Finding a crystal with the required density among crystals that contain nickel

The density is to be 13.037 g/cm³, within 0.300 g/cm³, for one of 15 crystals that contain nickel. Candidates are calculated singly with PBE, using VASP 6.6.1. Each candidate's mean atomic mass is already available and is listed here.

| candidate | structure | mean atomic mass (u) |
|---|---|---|
| NiO | R-3m | 37 |
| Mn2Fe3Ni3Pt4 | Amm2 | 103 |
| MgNiO2 | R-3m | 29 |
| MnFeNi2 | I-4m2 | 57 |
| YGa2Ni2C | I4/mmm | 60 |
| AlNiCu2 | Cmmm | 53 |
| Ni7IrSi4 | P-3m1 | 60 |
| NiRuSiGe | P2_1 | 65 |
| ZrNi | Cmcm | 75 |
| Ni3CuAg2Sn2 | Pmm2 | 87 |
| Zn2NiHg | P4/mmm | 98 |
| Ni2Ir2SiGe | P-6m2 | 100 |
| BaNi2SiGe | I4mm | 71 |
| NiIrSiGe | Pmm2 | 88 |
| NiAg2Sn | P4/nmm | 98 |

Among crystals that contain nickel, a higher mean atomic mass has mostly gone with a higher density in earlier results, and we use this to choose.

First, Ni7IrSi4: 8.721 g/cm³. Since the value falls short of the target, we choose a higher mean atomic mass: Mn2Fe3Ni3Pt4 (103 u), which gives 12.777 g/cm³. That matches the target within the tolerance, and the search is complete after two runs.